Calculations with PBE, run in VASP, were set up to find the pressure at which the volume per atom of SrZrTi2O6 (P4/mmm) reached 11.15 Å³, give or take 0.04 Å³. Only a fixed set of settings was available for the simulations: 0, 4, 8, 12 and 16 GPa.

The initial run was made at 0 GPa and gave 11.81 Å³. With the current value too high, the search drew on a basic fact: pressure lowers the volume per atom. Following it, the next run was made at 4 GPa and gave 11.55 Å³.

The last two runs, joined by a straight line, pointed to roughly 10.2 GPa. At 12 GPa, the closest setting on offer, the result was 11.12 Å³. The value was within the tolerance of the target, which ended the search after three runs.